I looked among 12 crystals that contain magnesium for a band gap of 3.6 eV, within 0.1 eV. The band gap was calculated for one candidate after another, with mBJ in VASP 6.6.1. For the structures I relied on a prior relaxation with PBE. Below, each candidate is listed with its known mean atomic mass.

| candidate | mean atomic mass (u) |
|---|---|
| MgS (wurtzite) | 28 |
| Mg2ZnAsP (P3m1) | 44 |
| Mg2Zn2SeS3 (Amm2) | 44 |
| MgO (wurtzite) | 20 |
| MgC2 (I4/mmm) | 16 |
| MgPb4Te2Se3 (Cm) | 135 |
| Mg3Zn4CdSe8 (Pm) | 67 |
| LiMg6GaO8 (P4/mmm) | 22 |
| Mg2ZnO3 (P-3m1) | 27 |
| MgZn2O3 (Imm2) | 34 |
| MgCdSn2O6 (R3) | 47 |
| MgZn3O4 (Pm) | 36 |

For crystals that contain magnesium, earlier results indicate that a higher mean atomic mass mostly goes with a smaller value of band gap, and I chose the candidates with this in mind.

I started with Mg3Zn4CdSe8, which gives 2.8 eV.

The result lies below the target, so the next candidate was MgCdSn2O6, with a lower mean atomic mass of 47 u. Its result is 3.4 eV.

Since the result is too low, the next candidate has a lower mean atomic mass. I chose Mg2Zn2SeS3 (44 u), which gives 3.6 eV.

This is the crystal sought, with a value that matches 3.6 eV within the tolerance.